Calculations with MACE-MPA-0, performed in MACE 0.3.16, are used to find the biaxial strain in the (001) plane at which TiNbPb2O6 (P4/mmm) has a density of 8.33 g/cm³, allowing a deviation of 0.01 g/cm³. Calculations are available only at the settings -2.25, -1.5, -0.75 and 0 %.

Starting at 0 %, the calculation produces 8.14 g/cm³. The value so far is too low. Since stretching a crystal usually lowers its density, the next run used -1.5 %, which gave 8.27 g/cm³.

A linear estimate from the last two results places the target near -2.19 %. The closest setting that can be used is -2.25 %, and it yields 8.33 g/cm³. That result is within the tolerance, and the search is complete after three runs.